Using r2SCAN+rVV10 in VASP, we calculate the minimum direct gap of 13 crystals of space group R3m one by one until one reaches 1.643 eV within 0.060 eV. Before these calculations, we relax the crystal structures with r2SCAN+D3(BJ). The known mean atomic mass of all candidates appears in the table below.

```
candidate   mean atomic mass (u)
InSbTe2Se                    114
InSe                          97
Sb2Te2Se                     116
GaS                           51
BiAsTeSe2                    114
ZnHgSe2                      106
MoS2                          53
GaTe                          99
TiSeS                         53
GaSe                          74
BiSb3Te5Se                   129
MoSeS                         69
Bi3SbTe6                     151
```

The choice follows a trend in earlier results for crystals of space group R3m: a higher mean atomic mass usually comes with a smaller minimum direct gap.

The search starts with MoS2 and yields 1.813 eV.

The result exceeds the target. We therefore pick MoSeS, whose mean atomic mass is higher at 69 u, and obtain 1.684 eV.

That matches the target of 1.643 eV, and the search stops after two runs.